## Biaxial strain in the (0001) plane as a means to set the mean nearest-neighbour distance of Cr2PdRuP4 (P-3m1)

At which biaxial strain in the (0001) plane does the mean nearest-neighbour distance of Cr2PdRuP4 (P-3m1) reach 2.338 Å, within 0.002 Å? We answer this with MACE-MPA-0 calculations in MACE 0.3.16. Calculations are available only at -2.4, -1.2, 0, +1.2 and +2.4 %.

The run at +1.2 % returns 2.335 Å. The result so far is too low. Given that stretching a crystal usually moves its atoms apart, +2.4 % is run next and yields 2.343 Å. No available setting reaches the target of 2.338 Å within tolerance. The results for the neighbours +1.2 % and +2.4 % lie on either side, with +1.2 % closest at 2.335 Å. A straight line between them meets the target at about +1.7 %.